**Finding a crystal with a set band gap among crystals of space group Cm**

This search covers 12 crystals of space group Cm and looks for a band gap of 1.58 eV within 0.06 eV, using PBE+D3 as implemented in GPAW for one candidate after another. We did not relax the structures again here. They come from an earlier relaxation with PBEsol. For every candidate we already know the mean atomic mass. It is listed below.

```
candidate,mean atomic mass (u)
Al4GaInP6,39.9
AlGaInSb3,96.1
Ga4AsP3,55.8
Al4AsP3,34.5
In4AsP3,78.4
Ga5AsP4,54.7
Ga3InSbAs3,83.8
Ga2In2As3P,78.1
MgZn2O3,33.8
Zn4Be2Se3S3,51.1
Al2In4As3P3,69.2
Al2Ga2As3P,56.1
```

To pick candidates we lean on earlier results for crystals of space group Cm: those with a higher mean atomic mass mostly have a smaller band gap.

Our first calculation is for AlGaInSb3: 0.19 eV. Since we fell short, we look for a lower mean atomic mass. Al2Ga2As3P, at 56.1 u, gives 1.10 eV. Fitting a straight line to the last two results gives an estimated mean atomic mass of 35.0 u. Al4AsP3, at 34.5 u, is the best match left. It yields 1.46 eV. The result is below the target. We move to a lower mean atomic mass and pick MgZn2O3 (33.8 u), which gives 1.57 eV. The result lies within the tolerance, so this crystal is the one we wanted.